We search for the pressure at which the band gap of CS14 (R-3m) equals 2.77 eV within 0.01 eV, using r2SCAN+rVV10 in VASP. The geometries are those obtained by relaxing each crystal with HSE06+D3. Runs can only be done at 0, 0.5, 1 and 2 GPa. Nothing in between is available.

Starting at 0.5 GPa, the calculation returns 2.71 eV. The value is below the target. To find the direction, a second run is made at 1 GPa, giving 2.68 eV. Joining the last two results by a straight line gives about −0.50 GPa for the target. At 0 GPa, the nearest setting, the result is 2.77 eV. That is close enough to the target of 2.77 eV, so the search stops here after three runs.